Calculations with PET-OMat-S in UPET, one candidate at a time, are used to find which of 12 crystals of space group R3m has a Debye temperature of 628.14 K, within 20.00 K.

The table below lists the mean nearest-neighbour distance for each candidate, taken from earlier calculations.

```
candidate    mean nearest-neighbour distance (Å)
V2GaC                                     2.1925
ZrMoSiC                                   2.3041
K4BeAsP                                   2.7859
MgPbTeSe                                  2.9508
Zn5SeS4                                   2.3690
AlCu2Ir                                   2.5009
ZnCuTeS                                   2.3746
TiCoRu3Si10                               2.4115
Rb4MoSe3S                                 2.8635
HfSi4C5                                   1.9261
BaHfBiSb                                  3.1109
Cs2MoBr3Cl3                               2.7715
```

Among crystals of space group R3m, a larger mean nearest-neighbour distance mostly goes with a lower Debye temperature, according to earlier results. This helps us choose the next candidate.

A calculation for Cs2MoBr3Cl3 comes first and yields 105.71 K.

Too low. We therefore choose HfSi4C5, whose mean nearest-neighbour distance is smaller (1.9261 Å), and find 634.10 K.

This crystal meets the requirement, and we stop here after two runs.